## Density screening across crystals that contain ruthenium

Which of these 11 crystals that contain ruthenium reaches a density of 5.52 g/cm³, to within 0.30 g/cm³? Candidates were calculated one by one, r2SCAN in VASP.

For guidance, the known mean atomic mass of every candidate is listed below.

| candidate | structure | mean atomic mass (u) |
|---|---|---|
| Li2RuN2 | P-3m1 | 29 |
| TaRu | P4/mmm | 141 |
| NbRu | P4/mmm | 97 |
| RuTe | Imm2 | 114 |
| Ru2B3 | P6_3/mmc | 47 |
| RuS3 | Cu3Au type | 49 |
| AlRu | P4/mmm | 64 |
| AlRu | rock salt | 64 |
| CoRu3 | Cu3Au type | 91 |
| LaRuAsO | P4/nmm | 83 |
| NbRu3 | Cu3Au type | 99 |

Previous results for crystals that contain ruthenium say that a higher mean atomic mass mostly means a higher density, at least within this group. The search relies on that. The first run, for AlRu (rock salt), gives 7.06 g/cm³. Too high, so next a crystal with a lower mean atomic mass: Ru2B3 (47 u), which gives 8.30 g/cm³. The rule of thumb fails for Ru2B3: its result is further from the target, so mean atomic mass is not all that counts. Since the value is too high, a lower mean atomic mass is needed. Li2RuN2, with 29 u, gives 5.41 g/cm³. This crystal meets the target within the tolerance. Total: three runs.